**How the pressure controls the lattice parameter c of Zn3HgS4 (Pm)**

We want the pressure at which Zn3HgS4 (Pm) has a lattice parameter c of 6.6926 Å, give or take 0.0040 Å. To find it we run Stillinger-Weber calculations with LAMMPS. Now, runs can be done at 0, 1.5, 3, 4.5 and 6 GPa, but not at any other setting.

The first run is at 0 GPa, and it comes out at 6.7752 Å.
What we have so far is too high. Physics helps here: pressure usually shortens the lattice parameters. Following that, the next setting is 3 GPa, and it gives 6.7250 Å.
The linear estimate from the last two runs is about 4.9 GPa. We take 4.5 GPa, as close as we can get, which gives 6.7092 Å.
Drawing a straight line through the last two points puts the target near 6.1 GPa, so we go to 6 GPa, the closest available setting, and get 6.6901 Å.
That result is within the tolerance, and the search ends.

Putting it all in one place, the table shows the runs from above in the same order as they were carried out.

```
pressure (GPa)	c (Å)
0	6.7752
3	6.7250
4.5	6.7092
6	6.6901
```